At which strain along [0001] under uniaxial stress does the mean nearest-neighbour distance of SrCaTeS (R3m) reach 3.0318 Å, within 0.0008 Å? Calculations with PBE in GPAW answer this. We can run at -2, -1, 0, +1 and +2 % and at no other setting.

At 0 %, the starting value is 3.0384 Å. Because stretching a crystal usually moves its atoms apart, a result that is too high points to −2 %. That run gives 3.0316 Å.

That is within tolerance, so no further run is needed. The search took two runs. Between the runs, an interpolation puts exactly 3.0318 Å near −1.94 %.